Effect of share of O replaced by N on the lattice parameter c of LaScSi2O7 (C2)

Goal: find the share of O replaced by N at which LaScSi2O7 (C2) has a lattice parameter c of 4.739 Å, within 0.002 Å. We use PBE calculations in VASP 6.6.1. Values are available at 0, 4.76, 7.14 and 14.29 %. Other settings have no entries.

At 7.14 %, the first run gives 4.744 Å. Too high. A single run gives no direction, so we try 14.29 %. The result is 4.756 Å. By a straight line through the last two points, the target lies at about 4.2 %. Nearest setting: 4.76 %. Result: 4.738 Å. This is within the tolerance. The search ends here.

Each run described above appears in the table below, in order.

```
share replaced (%)	c (Å)
7.14	4.744
14.29	4.756
4.76	4.738
```